The target is a formation energy of −0.2221 eV/atom, with a tolerance of 0.0500 eV/atom. There are 11 crystals that contain gallium to choose from. We calculate them one at a time, with r2SCAN in VASP 6.6.1.

For each candidate, the mean nearest-neighbour distance has been calculated before. These values are collected below.

| candidate | structure | mean nearest-neighbour distance (Å) |
|---|---|---|
| GaAl3N4 | P-4m2 | 1.90 |
| Al2Ga5InAs8 | Cm | 2.46 |
| AlGaIn2S6 | R3 | 2.42 |
| MgGaCu2 | I-4m2 | 2.67 |
| Al4Ga2As3P3 | Pm | 2.39 |
| GaSb | P4/mmm | 2.70 |
| Ga3PN2 | P3m1 | 2.01 |
| GaIn2SbP2 | P3m1 | 2.51 |
| GaAgSn | R3m | 2.80 |
| Sc2GaInN4 | Cmmm | 2.20 |
| Ga4Co3Ir | Im-3m | 2.52 |

Earlier work on crystals that contain gallium gives us a hint. If the mean nearest-neighbour distance is larger, the formation energy is mostly higher as well. We follow this hint when choosing. We start with MgGaCu2. The calculation gives −0.0800 eV/atom. This result is too high. So we pick a crystal with a smaller mean nearest-neighbour distance. We choose GaIn2SbP2, whose mean nearest-neighbour distance is 2.51 Å. It gives −0.3264 eV/atom. By a straight line through the last two points, the target lies near 2.58 Å in mean nearest-neighbour distance. Ga4Co3Ir (2.52 Å) is nearest and gives −0.2462 eV/atom. So this crystal matches the target of −0.2221 eV/atom. We can stop the search now.